## Pressure as a handle on the lattice parameter c of V3Sn (P6_3/mmc)

For V3Sn (P6_3/mmc), we want the pressure that gives a lattice parameter c of 4.4045 Å within 0.0030 Å. Calculations with LDA in CP2K 2026.2 settle this. Keep in mind that runs can be done only at 0, 2, 4 and 8 GPa.

The search begins with a run at 0 GPa, which gives 4.4351 Å.

So far the result is too high, and pressure usually shortens the lattice parameters. That points to 4 GPa as the next setting. It gives 4.4027 Å.

This meets the target of 4.4045 Å within the tolerance, so no further runs are needed. In total the search took two runs.